The target is an elastic constant C44 of 74.0 GPa, within 3.0 GPa. There are 10 crystals with the cubic Laves structure to choose from. Candidates are calculated one by one, using MACE-MPA-0 in MACE.

The mean nearest-neighbour distance of every candidate is known from earlier calculations. Here they are.

```
candidate  mean nearest-neighbour distance (Å)
KBi2                                     3.588
ZrCo2                                    2.592
ErAl2                                    2.929
ThRu2                                    2.873
ThNi2                                    2.749
KSb2                                     3.435
ZrCr2                                    2.681
V2W                                      2.621
KAs2                                     3.120
ZrMo2                                    2.844
```

Earlier results cover crystals with the cubic Laves structure. In them, the elastic constant C44 is mostly lower where the mean nearest-neighbour distance is larger. This helps decide which candidate to try.

1. First comes V2W. Its result is 107.6 GPa.
2. The value is too high. The next crystal, ErAl2, has a larger mean nearest-neighbour distance: 2.929 Å. It gives 57.3 GPa.
3. Draw a straight line through the last two results. It reaches the target near a mean nearest-neighbour distance of 2.827 Å. The closest remaining candidate is ZrMo2, with 2.844 Å. Its result is 75.8 GPa.

This crystal meets the target of 74.0 GPa. The search is complete.